Which biaxial strain in the (010) plane gives the target density in TiO2 (P2_1/c)

Which biaxial strain in the (010) plane gives TiO2 (P2_1/c) a density of 4.519 g/cm³, within 0.004 g/cm³? This is found by calculation, with PET-OMat-S in UPET 0.3.1. The available settings are -1.5, -1, -0.5 and 0 %, and no others.

At 0 %, the first calculation gives 4.433 g/cm³.

So far the result is too low. It is known that stretching a crystal usually lowers its density. The search therefore moves to -1 %, which gives 4.491 g/cm³.

On a linear estimate the target lies at about -1.48 %. The nearest setting that can be used is -1.5 %. It gives 4.519 g/cm³.

The result is within the tolerance. The search is complete after three runs.